# Searching crystals that contain silicon for a given estimated Vickers hardness

Which of the 12 crystals that contain silicon has an estimated Vickers hardness of 9.18 GPa, give or take 0.70 GPa? I checked one candidate at a time with PBEsol calculations in GPAW 26.7.0.

The table below collects the mean nearest-neighbour distance of the candidates from earlier calculations.

| candidate | structure | mean nearest-neighbour distance (Å) |
|---|---|---|
| Si7Ge | P-4m2 | 2.36 |
| Si7Ge8Sn | P-4m2 | 2.42 |
| Si2GeC | I-42d | 2.05 |
| Si2Ge3Sn | Cm | 2.44 |
| Si7SnC8 | F-43m | 1.90 |
| SiSn | P6_3mc | 2.59 |
| Si5Sn | I-4m2 | 2.41 |
| Si5Ge3 | P-43m | 2.38 |
| SiC7 | P-43m | 1.63 |
| Si4GeC3 | P-43m | 2.00 |
| SiGe | Pmm2 | 2.40 |
| Si5Ge3 | Amm2 | 2.38 |

Among crystals that contain silicon, a larger mean nearest-neighbour distance has mostly gone with a lower estimated Vickers hardness in earlier results. That steered which candidate I picked next.

Si5Ge3 (Amm2) came first and gave 6.00 GPa. The value was below the target. Going to a smaller mean nearest-neighbour distance meant Si7Ge, at 2.36 Å, which gave 9.05 GPa. Since this is within the tolerance, this crystal is the answer, found after two runs.